This entry looks for an effective hole mass of 2.073 mₑ, to within 0.070 mₑ, among 13 crystals that contain oxygen, calculating one candidate at a time with r2SCAN in VASP 6.6.1. The table below collects the band gap of each candidate, known from previous calculations.

```
candidate,band gap (eV)
WSnO4 (Pnna),1.29
CaZnO2 (P-6m2),1.25
Ca8Bi3PO2 (Amm2),1.36
ScAu2BiO4 (P-3m1),1.47
ZnO (zinc blende),1.12
MgZn3Cd2O6 (P1),0.96
LuYSc2Ta4O16 (C2),4.30
HfTiPb3O7 (I4mm),1.74
La3Y3TaNbO14 (P1),3.64
B3AsO6 (C2),5.14
CaSn2O5 (C2/c),2.24
LaAl2Cu3O6 (C2/m),2.25
VCu3O4 (I-42m),0.44
```

For crystals that contain oxygen, past results show a larger band gap usually together with a larger effective hole mass. Candidates are picked accordingly.

The search starts with MgZn3Cd2O6, whose effective hole mass comes out at 0.603 mₑ.

Too low. Next is LuYSc2Ta4O16, which has a larger band gap (4.30 eV), giving 2.095 mₑ.

After two runs, LuYSc2Ta4O16 hits the target of 2.073 mₑ with 2.095 mₑ.